### Locating a prescribed elastic constant C11 among crystals of two elements

This section reports on a search among 12 crystals of two elements for one with an elastic constant C11 of 409.7 GPa, with a tolerance of 20.0 GPa. Each candidate is calculated in turn with vdW-DF-C09 in SIESTA. Earlier calculations give the following values of the volume per atom for the candidates.

| candidate | structure | volume per atom (Å³) |
|---|---|---|
| CdCl2 | R-3m | 23.93 |
| Li3As | Fm-3m | 14.47 |
| SiSn | zinc blende | 27.64 |
| MgCl2 | CdI2 type | 21.91 |
| BP | wurtzite | 11.90 |
| ZnAg | CsCl type | 15.14 |
| VRh3 | Cu3Au type | 13.35 |
| Fe3Si | Cu3Au type | 11.11 |
| RuO2 | Pa-3 | 9.40 |
| AgSn | CsCl type | 21.62 |
| MgSe | zinc blende | 26.83 |
| AgAu | P4/mmm | 17.06 |

Among crystals of two elements, earlier results indicate that a larger volume per atom mostly goes with a lower elastic constant C11. The selection of candidates is guided accordingly.

The search started from MgCl2, for which the calculated elastic constant C11 is 75.8 GPa. Because the result is too low, a candidate with a smaller volume per atom followed, namely RuO2 with 9.40 Å³. The calculated value is 507.4 GPa. The last two results, taken on a straight line, point to a volume per atom of approximately 12.23 Å³. This is best matched among the remaining crystals by BP, with 11.90 Å³. The result was 396.0 GPa. This crystal meets the requirement, and the search is accordingly closed.